Among 13 crystals that contain titanium, we look for a maximum zone-centre phonon frequency without LO shift of 320 cm⁻¹, give or take 20 cm⁻¹. The candidates are calculated one after another using PET-MAD-S 1.6 in UPET. Earlier work has given us the volume per atom for all candidates, shown in the following table.

| candidate | volume per atom (Å³) |
|---|---|
| HfTi2VSi8 (C222) | 14.04 |
| TiGaAgRu (I-4m2) | 15.06 |
| TiTaZnPt (P4mm) | 15.94 |
| TiTaCu6 (Pmm2) | 12.82 |
| TiTa2N3 (I4/mmm) | 10.40 |
| Ti4MoC5 (R-3m) | 10.23 |
| ScTi2N3 (Immm) | 10.08 |
| TiPtMo2 (P4_2/mmc) | 15.63 |
| TiNbB (P3m1) | 14.35 |
| Ti4AlN3 (P6_3/mmc) | 11.29 |
| TiTaSi2Ge2 (F222) | 14.99 |
| TiGe2SnO8 (Cmm2) | 10.27 |
| TiTaNb5Ru7 (Amm2) | 15.71 |

Earlier results give us a hint for crystals that contain titanium. Those whose volume per atom is larger mostly have a maximum zone-centre phonon frequency without LO shift that is lower, so we pick candidates with that in mind.

The first candidate is TiTaSi2Ge2, with a maximum zone-centre phonon frequency without LO shift of 373 cm⁻¹. That is too high, so the next candidate should have a larger volume per atom: TiTaNb5Ru7, with 15.71 Å³. It gives 249 cm⁻¹. Linear estimate from the last two results: a volume per atom of about 15.30 Å³. The nearest remaining candidate is TiGaAgRu, with 15.06 Å³, and it gives 268 cm⁻¹. After three runs, the search ends without a match. Judging by the results so far and the rule that guided the search, the crystal we want should have a volume per atom between 14.99 Å³ and 15.06 Å³, but none of the untried candidates falls in that range. The closest result came from TiGaAgRu, at 268 cm⁻¹.